Among 11 crystals of four elements, we look for one with a minimum direct gap of 2.638 eV, to within 0.100 eV. Each candidate is calculated in turn, with PW91 in GPAW. The geometries come from an earlier relaxation with PBEsol. The table below gives the mean atomic mass of each candidate, which is known beforehand.

| candidate | structure | mean atomic mass (u) |
|---|---|---|
| Ba2CdWO6 | Fm-3m | 66.7 |
| SrZrAl2O6 | R32 | 32.9 |
| Ba2SrZr3O9 | Cmmm | 52.0 |
| LaScSi2O7 | C2 | 32.0 |
| Ba2SrSn3O9 | Cmmm | 57.5 |
| HfSi2SnO8 | I-4m2 | 40.1 |
| ScGa2InN4 | P3m1 | 44.4 |
| AlGaSbP | Pmm2 | 62.4 |
| LaYSc2O6 | P4/mmm | 41.4 |
| Na2MgC2O6 | R-3 | 17.3 |
| Li2NbSbO6 | R3 | 32.5 |

The choice is guided by earlier results for crystals of four elements, in which those with a higher mean atomic mass mostly have a smaller minimum direct gap.

Starting with Li2NbSbO6, we get 3.098 eV. Too high, so we move to a higher mean atomic mass and try HfSi2SnO8 (40.1 u), which gives 2.965 eV. Drawing a straight line through the two latest results, we expect the target near a mean atomic mass of 58.8 u. We take Ba2SrSn3O9 (57.5 u) and get 1.261 eV. By a linear estimate, the target should sit at a mean atomic mass near 43.4 u. So we try ScGa2InN4, whose mean atomic mass of 44.4 u is closest, and obtain 1.180 eV. This goes against the rule of thumb: ScGa2InN4 takes us further from the target. The mean atomic mass is only part of the story, so we keep looking. Since the result is below the target, we pick LaYSc2O6, with a lower mean atomic mass of 41.4 u. Result: 2.608 eV. At 2.608 eV, LaYSc2O6 reaches the target. The search needed five runs.